**Screening of crystals that contain tantalum for a target mean nearest-neighbour distance**

Sought: a crystal, out of 8 crystals that contain tantalum, whose mean nearest-neighbour distance is within 0.020 Å of 2.120 Å. Method: MACE-MPA-0. Program: MACE. One candidate per run.

The mean atomic mass of each candidate is already known:

| candidate | structure | mean atomic mass (u) |
|---|---|---|
| Hf2TaNbSi4 | Pmmm | 92.9 |
| TaAsTe4 | Cmmm | 127.7 |
| K2TaNbO6 | R3m | 44.8 |
| Ta2Se | P4/nmm | 147.0 |
| Ta2VC3 | Immm | 74.8 |
| KTaO2 | P6_3/mmc | 63.0 |
| TaWN2 | Imm2 | 98.2 |
| Mg4Ta2S9 | P-3c1 | 49.8 |

Earlier results for crystals that contain tantalum show that those with a higher mean atomic mass mostly have a larger mean nearest-neighbour distance. This guides the choice of candidates.

1. Ta2Se is taken first. Result: 2.739 Å.
2. The result is too high. KTaO2, with a lower mean atomic mass of 63.0 u, follows and gives 2.303 Å.
3. Since the result exceeds the target, the search turns to K2TaNbO6, whose mean atomic mass is lower, at 44.8 u. Its result is 2.107 Å.

With a deviation from 2.120 Å inside the tolerance, this crystal is the one sought.